Our aim was to tune the pressure until the mean nearest-neighbour distance of AlGaCu6 (Pmm2) came within 0.0030 Å of 2.5412 Å. All runs were done in GPAW with PBEsol. The runs were limited to 0, 5, 10 and 15 GPa, so no other settings were available to us.

At 0 GPa, the result is 2.5676 Å.

So far the value is too high. We know that pressure usually brings the atoms closer together, so the next step was 5 GPa, which gave 2.5417 Å.

We stopped here, since this result is within the tolerance. In total the search took two runs.